Among 14 crystals of space group P3m1, we want one whose basal-plane phonon-limited hole mobility at 300 K comes to 264.0 cm²/(V s), within 30.0 cm²/(V s). Calculations run one candidate at a time with PBEsol in Quantum ESPRESSO. Mobilities combine HSE06 bands (VASP) with GGA electron–phonon couplings (Quantum ESPRESSO). Earlier calculations give the band gap of each candidate, listed below.

```
candidate  band gap (eV)
ScAl2N3             2.86
ZnBeS2              2.94
GaBP2               0.23
Ga3AsP2             1.18
In3AsP2             0.16
AlBAs2              0.15
GaBPN               0.45
InBSbP              0.18
ZnBeTeSe            1.31
MgBeSe2             2.56
B3BiAs2             0.19
BaAlSiH             0.61
SrGaGeH             0.39
Al2GaN3             2.93
```

In earlier results for crystals of space group P3m1, the ones whose band gap is larger mostly have a basal-plane phonon-limited hole mobility at 300 K that is lower, so the band gap is a useful guide here.

The first candidate is ZnBeS2, and its basal-plane phonon-limited hole mobility at 300 K comes out as 60.5 cm²/(V s). Below the target. MgBeSe2 has a smaller band gap, 2.56 eV, and gives 58.9 cm²/(V s). The step to MgBeSe2 went against expectations and away from the target. The band gap alone does not decide the outcome, and we continue from here. We are below the target, so we go to ZnBeTeSe, whose band gap of 1.31 eV is smaller. This gives 277.8 cm²/(V s). So this is the one, and no further candidates need checking.